## Search over shear strain between [0001] and [11-20] for a target band gap in InTlS2 (R-3m)

Calculations with HSE06@PBE in GPAW 26.7.0 were used to establish at which shear strain between [0001] and [11-20] the band gap of InTlS2 (R-3m) comes to 0.978 eV, with a tolerance of 0.004 eV. The crystal structures used here had previously been relaxed with PBEsol. Only the settings 0, +2.25, +4.5 and +6.75 % can be used for the runs.

Starting at 0 % gave 0.992 eV.

The first run was made at the extreme end of the available settings, and its result was too high. Only settings on one side therefore remain, and +4.5 % was taken next. It gave 0.945 eV.

Joining the last two results by a straight line puts the target at roughly +1.3 %. At +2.25 %, the nearest available setting, the result was 0.975 eV.

This lies within the tolerance, and the search was completed.

The following table collects every run described in this section, ordered as they were made.

| strain (%) | band gap (eV) |
|---|---|
| 0 | 0.992 |
| 4.5 | 0.945 |
| 2.25 | 0.975 |